### Screening crystals that contain germanium by elastic constant C44

Which of 11 crystals that contain germanium has an elastic constant C44 of 34.20 GPa, within 2.00 GPa? Candidates are calculated one at a time, using SevenNet-l3i5 in SevenNet 0.13.0. Earlier calculations give the formation energy of each candidate:

```json
[
  {"candidate": "Ge2SnS3", "structure": "P-3m1", "formation energy (eV/atom)": -0.263},
  {"candidate": "Ru4GeSn3", "structure": "R3", "formation energy (eV/atom)": -0.082},
  {"candidate": "Ge4Sn", "structure": "I-4m2", "formation energy (eV/atom)": 0.016},
  {"candidate": "CoNi3Ge8", "structure": "P4/mmm", "formation energy (eV/atom)": -0.199},
  {"candidate": "SiGe2Sn", "structure": "P-4m2", "formation energy (eV/atom)": 0.031},
  {"candidate": "MgIn2GeO6", "structure": "R3", "formation energy (eV/atom)": -1.816},
  {"candidate": "GeO2", "structure": "P3_221", "formation energy (eV/atom)": -1.615},
  {"candidate": "Mg2GeO4", "structure": "I-42d", "formation energy (eV/atom)": -2.297},
  {"candidate": "Sc2ZnGeN4", "structure": "P-6m2", "formation energy (eV/atom)": -0.682},
  {"candidate": "LaSiGe", "structure": "I-4m2", "formation energy (eV/atom)": -0.684},
  {"candidate": "NiPtGe", "structure": "P6_3/mmc", "formation energy (eV/atom)": -0.333}
]
```

Earlier results cover crystals that contain germanium. In these, the elastic constant C44 is mostly lower where the formation energy is higher. The search uses this as a guide. The first candidate is NiPtGe. Its elastic constant C44 comes out at 24.14 GPa. Too low. LaSiGe, with a lower formation energy of -0.684 eV/atom, comes next. It yields 15.26 GPa. The result for LaSiGe moved away from the target. This goes against the rule of thumb. The formation energy alone does not decide the outcome. We are below the target, so we move to a lower formation energy and take MgIn2GeO6 (-1.816 eV/atom). The result is 65.52 GPa. That is too high. The next candidate has a higher formation energy: GeO2, at -1.615 eV/atom. It gives 33.57 GPa. The result matches 34.20 GPa. This crystal is the answer.